## Screening of crystals that contain arsenic for a target minimum direct gap

The search concerns which of 11 crystals that contain arsenic has a minimum direct gap of 0.6 eV to within 0.1 eV. Candidates are evaluated one by one using HSE06 in PySCF 2.15.1. Structural relaxation was performed separately, using PBE, before the properties were computed.

For every candidate, the mean atomic mass is already available and is listed below.

\begin{tabular}{lrr}
\hline
candidate & structure & mean atomic mass (u) \\
\hline
ZnSnAs2 & P-4m2 & 83 \\
Al2GaSb2As & P3m1 & 74 \\
Al3AsP2 & P3m1 & 36 \\
BaLiAs & P-6m2 & 73 \\
RuAsP & Pmn2\_1 & 69 \\
AlInAs2 & R3m & 73 \\
In4SbAsP2 & P-42m & 90 \\
BaPbAsI & Pmm2 & 137 \\
Al3As2P & P3m1 & 44 \\
OsAs2 & Pnnm & 113 \\
Al4Sb2AsP & Pm & 57 \\
\hline
\end{tabular}

For crystals that contain arsenic, it is known from earlier results that the minimum direct gap is mostly smaller where the mean atomic mass is higher. This relation is applied when candidates are chosen.

RuAsP is calculated first and gives 1.6 eV.

The result lies above the target, and the next candidate is therefore In4SbAsP2, whose mean atomic mass is higher at 90 u. A value of 0.2 eV is obtained.

Linear estimation based on the last two results indicates a mean atomic mass of roughly 84 u. The candidate nearest to this, ZnSnAs2 at 83 u, results in 0.2 eV.

As the result is too low, BaLiAs is calculated next, its mean atomic mass of 73 u being lower. It yields 1.2 eV.

Taking a straight line through the preceding two results, a mean atomic mass near 79 u is predicted. Among the remaining crystals, Al2GaSb2As (74 u) is nearest and yields 0.6 eV.

This result is within the tolerance, so this crystal was identified as the one sought.